### Screening crystals of space group Pmmm for a given value of Fermi velocity

The Fermi velocity of 12 crystals of space group Pmmm is calculated one by one with PBEsol in SIESTA 5.4.2 until one comes within 0.1 ×10⁵ m/s of 2.9 ×10⁵ m/s. For each candidate, the volume per atom is already known from earlier calculations and is given below.

```
candidate  volume per atom (Å³)
TiVGe2                     14.9
TiVSi2                     13.4
SrCuSO                     17.7
NiCuPdSb                   14.3
TaNbW2                     16.5
ZrWSi2                     15.8
Nb2AlCu                    15.5
MnNiPdPt                   13.2
HfPtSi2                    15.2
MnFe2Co                    11.0
TiVC2                       9.7
CuRh3                      13.1
```

In earlier results for crystals of space group Pmmm, a higher Fermi velocity is mostly found together with a larger volume per atom. This helps in picking the next candidate. Starting with Nb2AlCu, the calculation gives 3.9 ×10⁵ m/s. This is too high, so a crystal with a smaller volume per atom is next: TiVSi2, whose volume per atom is 13.4 Å³. It gives 3.7 ×10⁵ m/s. This is above the target, and MnFe2Co is chosen next for its smaller volume per atom of 11.0 Å³. It yields 2.6 ×10⁵ m/s. With the value too low, a candidate with a larger volume per atom follows. CuRh3, whose volume per atom is 13.1 Å³, gives 2.8 ×10⁵ m/s. This is the crystal sought, since its result meets the target of 2.9 ×10⁵ m/s.